To find which of 10 crystals with the zinc-blende structure reaches a density of 5.4 g/cm³ within 0.2 g/cm³, the candidates are calculated one after another with VASP at the r2SCAN level.

The mean atomic mass of every candidate is already known and is listed in the following table.

| candidate | mean atomic mass (u) |
|---|---|
| LaO | 77.5 |
| LuS | 103.5 |
| BP | 20.9 |
| NbN | 53.5 |
| TaN | 97.5 |
| CoN | 36.5 |
| AuI | 161.9 |
| VN | 32.5 |
| YS | 60.5 |
| RbO | 50.7 |

Earlier results for crystals with the zinc-blende structure point to a common trend: where the mean atomic mass is higher, the density is mostly higher as well. This relation guided the choice of candidates.

The first candidate is LuS, whose density comes out as 6.6 g/cm³. Because the last value is too high, LaO is chosen next for its lower mean atomic mass of 77.5 u, yielding 5.7 g/cm³. Joining the last two results by a straight line suggests a mean atomic mass near 68.8 u. The nearest remaining candidate is YS, with 60.5 u, for which the result is 3.5 g/cm³. After three runs, the search ends without a match. Both the accumulated results and the selection rule point to a mean atomic mass between 60.5 u and 77.5 u for the sought crystal, but no remaining candidate lies in this range, and the nearest result, 5.7 g/cm³, belongs to LaO.